## A crystal with a set estimated Vickers hardness, sought among crystals that contain phosphorus

Using PET-OMAD-S+D3(BJ) in UPET 0.3.1, we calculate the estimated Vickers hardness of one candidate after another from 12 crystals that contain phosphorus until one comes within 0.08 GPa of 6.57 GPa.

Each candidate's volume per atom, known from earlier work of this kind, is given in the table that follows.

| candidate | volume per atom (Å³) |
|---|---|
| Al3GaAs2P2 (Pm) | 20.965 |
| Al5In3As4P4 (P1) | 22.741 |
| AlGaInP3 (Imm2) | 21.301 |
| GaAlP2 (R3m) | 19.760 |
| Al5GaP4N2 (Cm) | 16.173 |
| AlIn2AsP2 (P3m1) | 23.838 |
| In5SbAs2P2 (I-4m2) | 27.354 |
| Al3AsP2 (Imm2) | 20.675 |
| Al6SbAsP4 (Cm) | 21.480 |
| Al4As3P (P-43m) | 21.640 |
| AlGaIn4P6 (P3m1) | 23.008 |
| Ga3SbAsP (Imm2) | 22.829 |

The choice is guided by earlier results for crystals that contain phosphorus, in which those with a larger volume per atom mostly have a lower estimated Vickers hardness. We start with Al4As3P. Its estimated Vickers hardness is 5.59 GPa. The result is below the target. We therefore move to a smaller volume per atom and take GaAlP2 (19.760 Å³), which gives 6.61 GPa. That matches the target, 6.57 GPa, and the search ends here.